**Tuning the density of Ta2SiGe (Pmmm) by pressure**

Target: a density of 11.775 g/cm³ for Ta2SiGe (Pmmm), to within 0.020 g/cm³. Variable: pressure. Calculations: PBE, GPAW. Calculations are available only at 0, 1.5, 3 and 6 GPa.

An initial calculation at 0 GPa gives 11.677 g/cm³. It is known that pressure raises the density. As the value so far is too low, the search continued with 3 GPa. The result was 11.879 g/cm³.

The straight line through the previous two results meets the target at roughly 1.5 GPa, so the next run is at 1.5 GPa, the closest setting available. It gives 11.779 g/cm³. The deviation from the target 11.775 g/cm³ is within the tolerance, so the search stops here.